The aim of this search is to find which of 10 crystals of space group P-3m1 has an effective electron mass of 0.172 mₑ, within 0.020 mₑ. The effective electron mass is calculated for one candidate at a time with PBE in VASP. Earlier calculations provide the band gap for every candidate, as set out in the following table.

| candidate | band gap (eV) |
|---|---|
| MgZn5O6 | 1.091 |
| Mg3SeS2 | 1.953 |
| La3AlGa2O9 | 3.396 |
| MgMn2F6 | 2.339 |
| SrMg2Bi2 | 0.412 |
| Ag3IBr2 | 0.645 |
| AlGa3Ag4O8 | 0.755 |
| BaSr2MgGe2O8 | 3.701 |
| CaNb2Sn3O9 | 2.130 |
| Sc2GaH9 | 1.954 |

For crystals of space group P-3m1, a larger band gap has mostly been accompanied by a larger effective electron mass in earlier results. This relation is used to direct the search.

1. The search started from CaNb2Sn3O9, for which the calculated effective electron mass is 0.438 mₑ.
2. The last result is too high, so a crystal with a smaller band gap was taken next: MgZn5O6, with a band gap of 1.091 eV. It gave 0.198 mₑ.
3. Joining the last two results by a straight line gives a band gap of about 0.978 eV for the target. Among those left, AlGa3Ag4O8 (0.755 eV) is nearest, and its result was 0.344 mₑ.
4. Against expectation, the value for AlGa3Ag4O8 lies further from the target, so the band gap cannot account for everything. The search is continued nonetheless. Because the result is too high, a candidate with a smaller band gap followed, namely SrMg2Bi2 with 0.412 eV. The calculated value is 0.032 mₑ.
5. A straight line through the last two results places the target at a band gap of about 0.566 eV. Of the remaining candidates, Ag3IBr2 comes nearest, at 0.645 eV, and it gave 0.178 mₑ.

This crystal meets the requirement, and the search is accordingly closed.